Screening films with (100) faces for a target work function

Which of 14 films with (100) faces reaches a work function of 2.407 eV, within 0.070 eV? Candidates are calculated one after another with PBEsol in VASP. Earlier calculations give the mean nearest-neighbour distance for each candidate:

| candidate | crystal structure | film | mean nearest-neighbour distance (Å) |
|---|---|---|---|
| CoPd(100) | Pmmn | 9.2 Å | 2.4330 |
| TaMoSi2GeC(100) | – | 8 Å, C at the surface | 2.2382 |
| ZrTiSi3Ge(100) | C2 | 6.5 Å | 2.5460 |
| TaW(100) | C2/m | 6.4 Å | 2.6592 |
| CoNiPt(100) | P4/nmm | 6.6 Å | 2.4143 |
| LaSbTe(100) | P4/nmm | 6.5 Å | 3.1129 |
| Cu3Ag3Si2(100) | – | 7 Å, Ag at the surface | 2.4821 |
| Sc4AlN5(100) | C2/m | 18.0 Å | 2.1036 |
| BaSrBi(100) | Imm2 | 10.3 Å | 3.4242 |
| TiW2(100) | Fmmm | 4.7 Å | 2.5492 |
| Ni3Ru(100) | Pmmn | 4.1 Å | 2.4130 |
| MoAs2(100) | I4/mmm | 5.0 Å | 2.4498 |
| Cu3Si(100) | – | 7 Å, Cu at the surface | 2.4244 |
| Si2GeC(100) | Pmn2_1 | 5.1 Å | 1.9972 |

Earlier results for films with (100) faces show that those with a larger mean nearest-neighbour distance mostly have a smaller work function. This guides the choice of the next candidate.

The first candidate is Si2GeC(100), with a work function of 4.869 eV.

To bring the value down, LaSbTe(100) (mean nearest-neighbour distance 3.1129 Å, so larger) is tried: 4.301 eV.

BaSrBi(100) follows, chosen for its larger mean nearest-neighbour distance of 3.4242 Å. Result: 2.365 eV.

The result lies within the tolerance, so the search stops at this crystal.